The aim was to find the pressure that brings the lattice parameter a of Sr2HfTiO6 (P4/mmm) to 4.038 Å, within 0.004 Å. I calculated it with SevenNet-l3i5 in SevenNet. The answer has to come from runs at 0, 3, 6 and 12 GPa, as I cannot run at any other setting.

The first run, at 0 GPa, gives 4.061 Å.

So far the value is too high. Since pressure usually shortens the lattice parameters, I moved to 3 GPa, which gives 4.038 Å.

That result lies close enough to the target of 4.038 Å, and the search stops after two runs.